The task is to locate the biaxial strain in the (0001) plane at which ZrHf2SeS5 (P3m1) reaches a band gap of 0.69 eV, with a tolerance of 0.02 eV. Calculations were done with r2SCAN+D3(BJ) in VASP 6.6.1. Only the following settings can be checked: -1.5, -0.75, 0, +0.75 and +1.5 %.

A first calculation at -1.5 % returns 0.58 eV.

Too low at the extreme setting means every candidate left lies on one side of it. The next run uses -0.75 % and returns 0.70 eV.

Since this is within tolerance, the search ends after two runs.

For reference, interpolation gives about -0.812 % as the setting for exactly 0.69 eV.